Which of these 12 crystals of three elements has an effective electron mass of 2.0 mₑ, within 0.1 mₑ? I calculate the effective electron mass one candidate at a time, with r2SCAN+D3(BJ)-ATM in the unnamed code. The geometries come from an earlier r2SCAN relaxation. From previous calculations, the candidates have the following band gaps:

| candidate | structure | band gap (eV) |
|---|---|---|
| Al2In3P5 | R3m | 1.6 |
| Zn5Cd2Te7 | R3m | 1.4 |
| ZrTi3O8 | Pm | 3.4 |
| Si5GeN8 | I-4 | 4.3 |
| Ge2SiN4 | Cc | 3.2 |
| HfSi3O8 | C222 | 5.4 |
| Ca4GeN4 | P2_1/c | 1.8 |
| YNbO4 | C2/m | 3.8 |
| ZrHf3O8 | P1 | 4.7 |
| LuNbS4 | I4_1/a | 0.9 |
| Zr4HfO10 | R-3m | 3.9 |
| Sr3Ta2O8 | R-3m | 4.9 |

Among crystals of three elements, a larger band gap has mostly gone with a larger effective electron mass in earlier results. This guides my choice. I begin with Ca4GeN4 and get an effective electron mass of 0.4 mₑ. Too low a result was obtained, and the next candidate, HfSi3O8, was picked for its larger band gap of 5.4 eV. Its result is 1.9 mₑ. This crystal fits, which ends the search.